Selecting among crystals of space group Cc by band gap

To find a crystal with a band gap of 1.71 eV within 0.06 eV among 10 crystals of space group Cc, candidates are calculated one after another with LAK in VASP 6.6.1. Structural relaxation preceded these calculations and used PBE.

The search can draw on the mean atomic mass, which is known for every candidate:

| candidate | mean atomic mass (u) |
|---|---|
| AlCuSeS | 50.39 |
| Ga3AsP2 | 57.67 |
| MgZn3O4 | 35.56 |
| Ge2CSO | 41.07 |
| Al3AsP2 | 36.30 |
| Ga2Se3 | 75.27 |
| SiO2 | 20.03 |
| Ga3P2N | 47.52 |
| Si2CSO | 23.25 |
| SiGeCSO | 32.16 |

For crystals of space group Cc, earlier results link a higher mean atomic mass with a smaller band gap in most cases, which indicates where to look next.

Si2CSO comes first and gives 3.26 eV. The value is too high, which points to a higher mean atomic mass. The next candidate, Ge2CSO at 41.07 u, gives 2.04 eV. From a linear estimate, the target should correspond to a mean atomic mass of about 45.89 u. Next is Ga3P2N, whose mean atomic mass of 47.52 u is nearest to that, giving 1.73 eV. This is the crystal sought, and the search ends.